One candidate at a time, calculations with PBE in VASP 6.6.1 determine the volume per atom until one of 12 crystals that contain nitrogen gives 13.32 Å³ within 0.40 Å³.

The table below gives the known mean atomic mass for all candidates.

| candidate | mean atomic mass (u) |
|---|---|
| HfNb2CN2 (Cmmm) | 67 |
| Mg3PtN (Pm-3m) | 56 |
| Al3N2 (R-3m) | 22 |
| Ga4AsN3 (P-43m) | 49 |
| BiN (zinc blende) | 111 |
| V3AlN4 (Pm-3m) | 29 |
| Al3N (P6/mmm) | 24 |
| VN2 (I4/mcm) | 26 |
| ScSb2N3 (P4/mmm) | 55 |
| GdN (Fmm2) | 86 |
| Zn2GeN2 (I4/mmm) | 46 |
| MgSnN (P4_2/mmc) | 52 |

Earlier results for crystals that contain nitrogen show that those with a higher mean atomic mass mostly have a larger volume per atom. This guides the choice of candidates. Starting with MgSnN, the search obtains 19.00 Å³. Too high. A candidate with a lower mean atomic mass follows, namely Al3N2 at 22 u, and yields 10.01 Å³. By a linear estimate, the target corresponds to a mean atomic mass of about 33 u. Of the candidates left, V3AlN4 with 29 u comes closest and returns 8.80 Å³. V3AlN4 moves the result away from the target, which shows that the mean atomic mass alone does not decide the outcome. Since the value lies below the target, the search picks Ga4AsN3, whose mean atomic mass of 49 u is higher. It gives 14.37 Å³. The last two results, joined by a straight line, point to a mean atomic mass of about 45 u. Zn2GeN2 (46 u) lies nearest and gives 13.04 Å³. The crystal therefore fits the target, which ends the search.